# Search of films with (0001) faces that contain oxygen by electron affinity

Among 9 films with (0001) faces that contain oxygen, which one has an electron affinity of 1.6 eV, within 0.2 eV? Calculations with LAK in VASP 6.6.1 check one candidate at a time. The crystal structures were relaxed beforehand with a different method, PBEsol.

We already have the band gap of each candidate from earlier calculations. They are listed below.

\begin{tabular}{lrrr}
\hline
candidate & crystal structure & film & band gap (eV) \\
\hline
SiO2(0001) & P3\_121 & 12.7 Å & 4.26 \\
Al2O3(0001) & R-3c & 8.7 Å & 5.62 \\
SnO2(0001) & P3\_221 & 10.4 Å & 2.30 \\
Si2SO3(0001) & – & 7 Å, S at the surface & 3.47 \\
Gd2SeO2(0001) & – & 12 Å, Se at the surface & 1.42 \\
Si2SeO3(0001) & – & 7 Å, Se at the surface & 2.92 \\
Gd2SO2(0001) & – & 12 Å, S at the surface & 2.62 \\
YOF(0001) & R-3m & 18.8 Å & 5.27 \\
GeO2(0001) & P3\_121 & 9.5 Å & 4.33 \\
\hline
\end{tabular}

For films with (0001) faces that contain oxygen, those with a larger band gap mostly have a smaller electron affinity. This guides the choice.

The first candidate is SnO2(0001). Its electron affinity comes out as 5.4 eV. The result is above the target. We pick a crystal with a larger band gap. This is YOF(0001), at 5.27 eV. It gives 1.4 eV. This crystal fits. The search stops here.